### Finding the share of Cu replaced by Ag that gives CdCu2GeTe4 (Fmm2) the wanted mean nearest-neighbour distance

Using PBEsol in VASP 6.6.1, we look for the share of Cu replaced by Ag at which the mean nearest-neighbour distance of CdCu2GeTe4 (Fmm2) equals 2.65 Å to within 0.01 Å. Keep in mind that calculations are available only at 0, 25, 50, 75 and 100 %, so the answer has to be one of these settings.

Starting at 50 %, we find 2.61 Å. Too low. To learn which direction helps, we make a second run at 100 % and obtain 2.68 Å. Drawing a straight line through the last two results, we expect the target at about 79 %. The nearest setting we can use is 75 %, and it gives 2.64 Å. The result lies within the tolerance, and we are done.